## Search among crystals that contain niobium for a set Young's modulus

Which of 13 crystals that contain niobium has a Young's modulus of 264 GPa, within 9 GPa? We calculate the Young's modulus one candidate at a time with SevenNet-0 in SevenNet. The table lists the volume per atom for each candidate, taken from earlier calculations.

```
candidate,structure,volume per atom (Å³)
Hf3NbAl12,Im-3m,16.8
TaNbMo4,F-43m,17.4
K2NbBiO6,P4/mmm,14.4
TaNbCN,P3m1,11.2
BaNb2PbO6,P4/mmm,14.1
TaNbAs2O10,P4mm,13.5
Nb3W3C2N4,Cm,10.8
TiNbN2,P-6m2,10.5
HfTa2Nb3N6,Cm,11.1
Nb3CoPd2Ge3,Amm2,15.6
Nb4BP2C,P-3m1,14.2
NbMo3,P-1,16.5
Ca2NbSnO6,P4/mmm,13.5
```

In earlier results for crystals that contain niobium, the volume per atom and the Young's modulus mostly moved in opposite directions, with a larger volume per atom matching a lower Young's modulus. This informs which candidate comes next.

The calculation for NbMo3, the first candidate, yields a Young's modulus of 112 GPa. To raise the value, the next candidate has a smaller volume per atom. This is Ca2NbSnO6 at 13.5 Å³, giving 156 GPa. Since the value is below the target, we turn to TiNbN2, with a smaller volume per atom of 10.5 Å³. It returns 370 GPa. Linear estimate from the last two results: a volume per atom of about 12.0 Å³. The nearest remaining candidate, TaNbCN at 11.2 Å³, gives 225 GPa. A straight line through the last two results puts the target at a volume per atom of about 11.0 Å³. Of the remaining candidates, HfTa2Nb3N6 comes nearest (11.1 Å³), and it gives 301 GPa. Status: no match found. The rule guiding the search, together with the results so far, puts the required volume per atom between 11.1 Å³ and 11.2 Å³. None of the candidates not yet computed lies there. Closest result: HfTa2Nb3N6, with 301 GPa.